In this example we ask which of 14 crystals that contain cadmium has an electron mean free path at 300 K of 28 nm, within 1 nm. The electron mean free path at 300 K is calculated for one candidate at a time, using PBEsol in the unnamed code.

The following table gives the Drude plasma energy for every candidate. These values were obtained in earlier calculations.

| candidate | Drude plasma energy (eV) |
|---|---|
| SrCdGe (P-6m2) | 3.1 |
| ScCd (CsCl type) | 4.2 |
| Ti2Cd (I4/mmm) | 3.4 |
| CaCd (CsCl type) | 6.2 |
| BaCd (CsCl type) | 4.7 |
| CdPd (WC type) | 6.7 |
| NaCdSi (P4/nmm) | 4.6 |
| SrCdSi (P-6m2) | 3.1 |
| CdAg2Au (P-3m1) | 7.8 |
| LaCd2Ge2 (P-3m1) | 4.7 |
| HfCd3 (I4/mmm) | 4.8 |
| CdPt (P4/mmm) | 7.2 |
| LiCd (Fd-3m) | 7.4 |
| CdAg2 (R-3m) | 8.1 |

Within crystals that contain cadmium, earlier results show that the electron mean free path at 300 K is mostly longer when the Drude plasma energy is higher. This observation guides the choice that follows.

The first candidate is ScCd, with a calculated electron mean free path at 300 K of 5 nm.

The result falls short of the target. Following the rule of thumb, we move to a higher Drude plasma energy and calculate CdAg2, whose Drude plasma energy is 8.1 eV. The result is 28 nm.

Its value matches the target of 28 nm within the tolerance, so this crystal is the one we sought.